A search among crystals of three elements for a given effective electron mass

The goal is an effective electron mass of 0.22 mₑ, within 0.04 mₑ. We test 11 crystals of three elements one by one, using PBE in CP2K 2026.2. Earlier calculations give the band gap of each candidate:

<table>
<tr><th>candidate</th><th>structure</th><th>band gap (eV)</th></tr>
<tr><td>Zn2As3I</td><td>C2/c</td><td>0.93</td></tr>
<tr><td>Ge3SnF8</td><td>C2</td><td>3.80</td></tr>
<tr><td>Ba2IN</td><td>R-3m</td><td>1.15</td></tr>
<tr><td>Sr4Se3S</td><td>R-3m</td><td>2.59</td></tr>
<tr><td>LiAsSe2</td><td>R-3m</td><td>0.79</td></tr>
<tr><td>MgSiO3</td><td>C2/c</td><td>4.54</td></tr>
<tr><td>ScNbO4</td><td>Pmc2_1</td><td>3.06</td></tr>
<tr><td>CrBi2O6</td><td>I-42m</td><td>2.36</td></tr>
<tr><td>Al2PN</td><td>Pmc2_1</td><td>0.59</td></tr>
<tr><td>InBN2</td><td>P-4m2</td><td>0.67</td></tr>
<tr><td>Rb2PtI6</td><td>Fm-3m</td><td>0.45</td></tr>
</table>

For crystals of three elements, band gap and effective electron mass mostly rise together in earlier results. A larger band gap therefore suggests a larger effective electron mass. The first candidate is Sr4Se3S. Its effective electron mass comes out at 0.41 mₑ. Too high, so a crystal with a smaller band gap is tried: CrBi2O6, at 2.36 eV, which gives 1.09 mₑ. CrBi2O6 breaks the rule of thumb. Its result lies further from the target. Other factors besides band gap matter. The search continues. Since the value is too high, we try Al2PN. Its band gap of 0.59 eV is smaller. The result is 0.24 mₑ. The result is close enough to 0.22 mₑ, so this is the crystal looked for.